The goal: among 14 crystals of space group C2/m, find a Young's modulus of 65.7 GPa. Within 9.0 GPa is fine. The Young's modulus comes from MACE-MPA-0+D3(BJ), run in MACE 0.3.16, candidate by candidate. The table below shows the mean nearest-neighbour distance for each candidate. We have these from earlier calculations.

| candidate | mean nearest-neighbour distance (Å) |
|---|---|
| Mg2ZnCdSe2S2 | 2.607 |
| Sr2ZrSnO6 | 2.163 |
| LiBiBr4 | 2.784 |
| Ga2S5 | 2.273 |
| LiBiI4 | 3.004 |
| Sc2AlAg3O6 | 2.007 |
| LiBiCl4 | 2.619 |
| MgZn4O5 | 2.130 |
| RbK5I6 | 3.490 |
| ZrHfSn2S8 | 2.557 |
| ScInCu2O4 | 1.917 |
| Al4GeO8 | 1.805 |
| Mg2SiGeO6 | 1.882 |
| W2TeSe3 | 2.567 |

Earlier results on crystals of space group C2/m tell us something. Mean nearest-neighbour distances and Young's moduli mostly move in opposite directions there. A larger mean nearest-neighbour distance points to a lower Young's modulus. That guides the search.

1. The first run is LiBiBr4, and it gives 18.1 GPa.
2. That's below the target. We go for a smaller mean nearest-neighbour distance: ZrHfSn2S8, with 2.557 Å. Result: 65.5 GPa.

Good. This is the crystal we wanted.